Take 11 crystals of space group R-3m. We look for a density of 5.501 g/cm³, with a tolerance of 0.200 g/cm³. We calculate one crystal after another with optB88-vdW in VASP 6.6.1. Before any run, we have the mean atomic mass of each candidate. It is listed below.

```
candidate  mean atomic mass (u)
Sb2Te3                    125.3
NiRu                       79.9
HfTaC2                     95.9
AlNi                       42.8
Rh3Pb2S2                  112.5
Zn2N                       48.3
LaAgO2                     69.7
ScGaN2                     35.7
Sr2N                       63.1
CoPtO2                     71.5
GaAlN2                     31.2
```

For crystals of space group R-3m, a higher mean atomic mass mostly goes with a higher density. That is what earlier results show. So it guides which candidate we pick.

1. We start with NiRu. The result is 10.645 g/cm³.
2. Too high. We move to ScGaN2, whose mean atomic mass is lower at 35.7 u. That gives 5.611 g/cm³.

That is close enough to the target. This crystal is the one, and it took two runs to find.